Candidates: 16 crystals of space group I-42m. Target formation energy: −1.525 eV/atom, within 0.100 eV/atom. Method: r2SCAN in VASP 6.6.1, one candidate at a time.

The mean nearest-neighbour distance of every candidate is known from earlier calculations. It is listed below.

| candidate | mean nearest-neighbour distance (Å) |
|---|---|
| CoCu2PbSe4 | 2.428 |
| VCu3O4 | 1.863 |
| GaInCu2S4 | 2.323 |
| CdCu2SnS4 | 2.357 |
| CoCu2GeSe4 | 2.394 |
| TiAl2PbO6 | 1.970 |
| FeCu2SnSe4 | 2.438 |
| CdCu2GeTe4 | 2.614 |
| KNb2BiO6 | 2.148 |
| GaAgHg2S4 | 2.393 |
| CoCu2SnSe4 | 2.428 |
| LaYAl2O6 | 1.998 |
| Na3TaO8 | 1.763 |
| Zn2GaCuTe4 | 2.604 |
| LaAl2BiO6 | 2.021 |
| Al4CN2O | 1.906 |

The choice is guided by earlier results for crystals of space group I-42m. There, a larger mean nearest-neighbour distance usually means a higher formation energy.

VCu3O4 is calculated first. It gives −1.376 eV/atom.

Too high. Na3TaO8, with a smaller mean nearest-neighbour distance of 1.763 Å, comes next. It yields −1.534 eV/atom.

This is the crystal that was looked for. The search took two runs.